**Share of Ge replaced by Si needed to reach a target mean nearest-neighbour distance in AlMoGe (P3_212)**

Using PBEsol in VASP, we determine at which share of Ge replaced by Si the mean nearest-neighbour distance of AlMoGe (P3_212) comes to 2.587 Å, within 0.002 Å. Keep in mind that runs exist only for 0, 33.3, 66.7 and 100 %, so the answer must be one of these settings.

At 0 %, the starting point, the result is 2.613 Å. The search began at one boundary of the settings, where the value proved too high. Moving to the only side left, it tries 66.7 % and finds 2.576 Å. A linear estimate from the last two results puts the target near 47 %. We run the closest available setting, 33.3 %, and obtain 2.588 Å. Since this lies within the tolerance, the search is finished.